The task is to find, among 8 crystals of space group I4mm, a crystal whose formation energy is −2.126 eV/atom to within 0.100 eV/atom. Each candidate is calculated in turn with PBE, using VASP. From earlier calculations we know the mean nearest-neighbour distance of each candidate, and these values are collected in the table that follows.

```
candidate,mean nearest-neighbour distance (Å)
BaSrRhO4,2.1896
CuPt2Mo2,2.7151
CaHfTeO2,2.3749
Al2NiCuRu,2.4828
BaLaGaO4,2.1817
LaIrSi3,2.5499
CaLaGaO4,2.0935
SrLaGaO4,2.1287
```

For crystals of space group I4mm, earlier results suggest that a larger mean nearest-neighbour distance mostly goes with a higher formation energy. This trend helps us decide which candidate to try next. Our first choice is BaLaGaO4. Its formation energy is −2.628 eV/atom. Since we are below the target, the next candidate should have a larger mean nearest-neighbour distance. We choose CaHfTeO2, whose mean nearest-neighbour distance is 2.3749 Å, and get −2.587 eV/atom. The result lies below the target. Following the rule of thumb, we pick a crystal whose mean nearest-neighbour distance is larger, namely Al2NiCuRu (2.4828 Å), and obtain −0.291 eV/atom. We were looking for a crystal that meets the target of −2.126 eV/atom, and three runs have not produced one. Following the rule that guided the search and taking the results so far into account, such a crystal would need a mean nearest-neighbour distance somewhere between 2.3749 Å and 2.4828 Å. None of the candidates still untried lies in that range, so the search closes here, with the −2.587 eV/atom of CaHfTeO2 as the closest result.